Finding the share of Ge replaced by Si that gives ZnGeO3 (R3c) a chosen mean nearest-neighbour distance

At which share of Ge replaced by Si does the mean nearest-neighbour distance of ZnGeO3 (R3c) reach 1.80 Å, within 0.01 Å? We answer this with rigid-ion Morse calculations in LAMMPS. Our calculations admit no settings other than 0, 25, 75 and 100 %.

The search opens with a run at 100 %. It yields 1.77 Å.

An extreme setting starts the search, and its result falls short of the target. This leaves candidates on one side only. Among them, 25 % comes next and gives 1.86 Å.

A straight line through the two latest runs meets the target near 75 %. The closest setting on offer is 75 %. It returns 1.81 Å.

The value falls within the tolerance, which concludes the search.